**Searching among crystals of space group P3m1 for a chosen elastic constant C44**

The task is to pick out, from 11 crystals of space group P3m1, one that has an elastic constant C44 of 109.3 GPa within 4.0 GPa. We calculate the elastic constant C44 for a single candidate at a time with PET-OMat-S, run in UPET.

For each candidate we also know the volume per atom from previous calculations. These values are collected in the following table.

| candidate | volume per atom (Å³) |
|---|---|
| Mg5HgTeSe5 | 28.772 |
| Sc3Ga5N8 | 12.870 |
| AlIn2Sb2P | 30.875 |
| Si5Sn3 | 25.565 |
| Al2InAs3 | 25.448 |
| Al3NiIrRu | 13.123 |
| Mg3Hg3SeS5 | 25.585 |
| MoSiN2 | 10.560 |
| TiVCrN3 | 9.023 |
| HfTa3Al2C2 | 15.024 |
| Cd2HgS3 | 26.415 |

To choose among the candidates, we rely on earlier results for crystals of space group P3m1. In those, a larger volume per atom has mostly been accompanied by a lower elastic constant C44.

The first candidate is Cd2HgS3, and the calculation gives an elastic constant C44 of 15.4 GPa. That falls short of the target, so we move to a smaller volume per atom and calculate MoSiN2 (10.560 Å³). The result is 109.2 GPa. That is close enough to 109.3 GPa, which makes this crystal the one we wanted. We needed two runs to find it.